Matching a required elastic constant C11 within crystals that contain titanium

Target: elastic constant C11 of 150 GPa (tolerance 10 GPa). Candidates: 11 crystals that contain titanium. Method: SevenNet-l3i5, SevenNet 0.13.0, one candidate per run. Table: mean nearest-neighbour distance per candidate, from earlier calculations.

```
candidate            mean nearest-neighbour distance (Å)
Zr4Ti4Ag3Hg (I4mm)                                2.9099
TiNbCo6 (P-6m2)                                   2.5026
TiVMnFe (P4mm)                                    2.5039
Ti3Cr3Al2C4 (P-3m1)                               2.1466
Ti2GeSnO6 (Fm-3m)                                 2.1192
TiTaMo6 (P4/mmm)                                  2.7517
TiAlRu2 (Heusler)                                 2.6397
TiTaC2 (P4/mmm)                                   2.1981
ZrHfTiN3 (I4mm)                                   2.1930
TiCu (CsCl type)                                  2.6669
TiCo4Mo (F-43m)                                   2.4850
```

Earlier results for crystals that contain titanium show that those with a larger mean nearest-neighbour distance mostly have a lower elastic constant C11. This guides the choice of candidates. The search starts with Ti3Cr3Al2C4, which gives 305 GPa. Above target. A candidate with a larger mean nearest-neighbour distance is taken: TiVMnFe, mean nearest-neighbour distance = 2.5039 Å, giving 273 GPa. Since the value is above the target, TiTaMo6 is chosen for its larger mean nearest-neighbour distance (2.7517 Å). Result: 282 GPa. The result for TiTaMo6 moved away from the target, contrary to the rule of thumb. Mean nearest-neighbour distance is therefore not the only factor. Since the value is above the target, Zr4Ti4Ag3Hg is chosen for its larger mean nearest-neighbour distance (2.9099 Å). Result: 144 GPa. The result matches 150 GPa, so this crystal is the one sought. The search ends after four runs.